**Searching crystals that contain zinc for a given band gap**

To find which of 12 crystals that contain zinc reaches a band gap of 1.8 eV (within 0.1 eV), I ran r2SCAN in VASP on one candidate after another. I took the crystal structures from an earlier relaxation with PBE and did not relax them again.

For each candidate I already had the mean atomic mass, shown in this table.

| candidate | mean atomic mass (u) |
|---|---|
| Zn6Cu2CO (P4/mmm) | 54.74 |
| ZnS (R3m) | 48.72 |
| Ca2Zn2SeS3 (P3m1) | 48.26 |
| NbVZnCdO7 (P1) | 39.42 |
| Zn2Hg2TeSeS2 (Pm) | 100.33 |
| Cu2ZnSnSe4 (I-4) | 78.38 |
| ZnGeTe2 (R-3m) | 98.30 |
| Mg2ZnO3 (C2/m) | 27.00 |
| Zn4Hg4TeSe3S4 (P3m1) | 97.29 |
| Zn5Te3Se2 (I-4m2) | 86.76 |
| ZnSe (wurtzite) | 72.18 |
| Zn4SnSe5 (R-3m) | 77.51 |

For crystals that contain zinc, earlier results show that those with a higher mean atomic mass mostly have a smaller band gap, so I used that to guide the choice.

1. I began with Zn2Hg2TeSeS2. Its band gap comes out at 0.2 eV.
2. The value is too low, so ZnSe is tried next for its lower mean atomic mass of 72.18 u. It gives 1.8 eV.

So this crystal is the answer, after two runs.